The aim here is to find the pressure at which the density of HfMoO5 (C2) reaches 7.2 g/cm³, within 0.1 g/cm³. Calculations with PBE in SIESTA provide the answer. Because runs can only be performed at 0, 2, 4 and 8 GPa, the question comes down to choosing among these settings.

At 0 GPa, the opening run comes out at 6.7 g/cm³. It is known that pressure raises the density. Since the value found so far is too low, the search shifts accordingly to 4 GPa, where the result is 6.9 g/cm³.

A straight line through the last two runs reaches the target at about 10.0 GPa. The nearest available setting is 8 GPa, which gives 7.2 g/cm³. This is within the tolerance of the target value, so no further runs are needed.